Volume per atom of Fe2Co2N (P4/mmm) as a function of biaxial strain in the (001) plane: locating a target value

For Fe2Co2N (P4/mmm), the biaxial strain in the (001) plane is sought at which the volume per atom equals 10.42 Å³ within 0.02 Å³. The search uses MACE-MPA-0 as implemented in MACE. The set of permitted settings is limited to -1.6, -0.8, 0, +0.8 and +1.6 %, and any run must use one of these.

The search begins at 0 %, where the value is 10.51 Å³.

The value so far is too high. Since stretching a crystal usually gives it more volume, the next setting lies on the side this indicates, and -0.8 % gives 10.41 Å³. The result is within tolerance, which concludes the search.